Which of 10 single layers that contain sulfur has an electron affinity of 5.099 eV, within 0.070 eV? Calculations in VASP with r2SCAN+rVV10 answer this, one candidate after another. The structures used here were not relaxed with the same method. Their relaxation had been done with PBE+D3(BJ).

The following table lists the band gap of the candidates. Each value is taken from earlier calculations.

| candidate | band gap (eV) |
|---|---|
| Bi2Se2S | 1.3 |
| ZrHfS4 | 1.4 |
| Ga2InSe2S | 2.3 |
| NiPS3 | 0.8 |
| ZrHf2S6 | 1.5 |
| PtS2 | 2.0 |
| Al2SeS | 2.4 |
| HfSn2S6 | 1.4 |
| TiSn2S6 | 0.9 |
| SnS2 | 1.9 |

Among single layers that contain sulfur, a larger band gap mostly goes with a smaller electron affinity. Earlier results show this. We use it to choose the next candidate.

HfSn2S6 is the first candidate. It gives an electron affinity of 5.795 eV. The result is too high. The search moves to a larger band gap. The next candidate is PtS2, at 2.0 eV. It yields 4.638 eV. The last two results define a straight line. That line reaches the target at a band gap of about 1.8 eV. Of the candidates left, SnS2 is nearest (1.9 eV). It yields 5.206 eV. The guiding rule and the results so far point to a band gap between 1.9 eV and 2.0 eV. Among the untried candidates, none falls in this interval. The search therefore ends here. Of all the results, SnS2's value of 5.206 eV came closest.